**Searching over the biaxial strain in the (100) plane for a wanted volume per atom of ZrO2 (Pca2_1)**

We vary the biaxial strain in the (100) plane for ZrO2 (Pca2_1). The goal is a volume per atom of 11.72 Å³, within 0.02 Å³. The calculations use rigid-ion Morse in LAMMPS 22 Jul 2025. The runs are limited to -1, 0, +1 and +2 %.

We start at 0 %. The result is 11.41 Å³. The result so far is too low. We know that stretching a crystal usually gives it more volume. So the next run uses +1 %. It gives 11.57 Å³. By a straight line through the last two points, the target lies at about +1.9 %. We run at +2 %, the nearest setting. This gives 11.72 Å³. The value lies within the tolerance. We stop after three runs.